The search covers 8 crystals with the antifluorite structure and seeks a formation energy of -0.059 eV/atom, within 0.010 eV/atom. The formation energy of each candidate is calculated separately with vdW-DF-cx in SIESTA 5.4.2. The table below lists the volume per atom of every candidate, taken from earlier calculations.

```
candidate  volume per atom (Å³)
In2Bi                    34.601
Mg2Ge                    22.165
In2Sn                    30.929
Rh2Sb                    18.312
Mg2Pb                    27.280
Cd2Pb                    28.612
Mg2Si                    21.754
Mg2Sn                    26.230
```

Among crystals with the antifluorite structure, a larger volume per atom mostly goes with a higher formation energy, according to earlier results. The search makes use of this.

The first candidate is Mg2Si, with a formation energy of -0.164 eV/atom. The result lies below the target. The search therefore moves to Mg2Pb, whose volume per atom is larger at 27.280 Å³, and obtains -0.062 eV/atom. The crystal therefore meets the requirement, and no further candidate is examined.